We look for an electron affinity of 3.145 eV, to within 0.100 eV, among 10 films that contain nitrogen, calculating the candidates one by one with WC in GPAW. All structures used here had first been relaxed with r2SCAN. Before starting, we gather the band gaps of the candidates from earlier calculations, as shown in the table below.

| candidate | crystal structure | film | band gap (eV) |
|---|---|---|---|
| Al3AsPN(11-20) | P3m1 | 3.7 Å | 1.68 |
| LiSi2N3(110) | Cmc2_1 | 13.8 Å | 3.71 |
| GaInAsN(11-20) | P3m1 | 5.6 Å | 0.46 |
| Ga3AsN2(110) | Cmc2_1 | 10.3 Å | 1.19 |
| Al3InN4(010) | Cm | 8.0 Å | 1.58 |
| GaAlN2(100) | Pca2_1 | 13.6 Å | 2.25 |
| Li4HN(001) | I4_1/a | 4.9 Å | 1.17 |
| Ga2AsN(11-20) | R3m | 3.6 Å | 2.21 |
| Ga2PN(11-20) | P3m1 | 3.5 Å | 2.31 |
| AlBN2(11-20) | P3m1 | 7.1 Å | 2.56 |

To choose the next candidate, we rely on a trend seen in earlier results for films that contain nitrogen: a larger band gap mostly comes with a smaller electron affinity.

1. The first candidate is Al3AsPN(11-20), and its electron affinity comes out as 3.877 eV.
2. The value is too high. Ga2PN(11-20) has a larger band gap, namely 2.31 eV, so it comes next, giving 3.192 eV.

The value agrees with the target within the tolerance, and the search is complete after two runs.